The question for La2ScAlO6 (I4/m) is at which biaxial strain in the (001) plane its minimum direct gap reaches 3.82 eV, within 0.01 eV. We answer it with PBE calculations in SIESTA. Runs exist for 0, +1, +2 and +3 % and for no other settings, so the question has to be answered on this grid.

The first run, at 0 %, gives 3.53 eV.

Since the first run, made at the end of the range, gave a value that was too low, every setting that could raise it lies on the same side. We take +1 % next and find 3.63 eV.

From a straight line through the two latest points, the target should lie near +2.9 %. The closest setting available, +3 %, yields 3.82 eV.

This result is close enough to the target of 3.82 eV, and the search stops after three runs.